# Screening crystals of space group Imma by effective electron mass

The task: among 9 crystals of space group Imma, find one with an effective electron mass of 0.783 mₑ, within 0.020 mₑ. Each candidate is calculated in turn with PBEsol in CP2K 2026.2. The geometry was not relaxed here. That step used r2SCAN beforehand.

From earlier calculations, we already have the minimum direct gap for each candidate:

```
candidate  minimum direct gap (eV)
BaZrTi2O7                     2.38
YAlO3                         4.32
LiWBiO6                       1.69
BaHfTi2O7                     2.55
ScAlO3                        3.45
LiWSbO6                       3.07
BaTi2SnO7                     1.13
Si2SnN4                       1.78
BaHfSn2O7                     2.36
```

We can use a trend here. Earlier results for crystals of space group Imma show that the effective electron mass is mostly larger where the minimum direct gap is larger. This points to the next candidate.

1. The first candidate is LiWSbO6. Its effective electron mass comes out at 0.955 mₑ.
2. That is too high. So a crystal with a smaller minimum direct gap comes next: BaHfTi2O7, whose minimum direct gap is 2.55 eV. It gives 0.809 mₑ.
3. Next comes a linear estimate: a minimum direct gap of about 2.46 eV. That points to BaZrTi2O7, whose minimum direct gap is 2.38 eV. It gives 0.773 mₑ.

This is within the tolerance. It is the crystal we were looking for.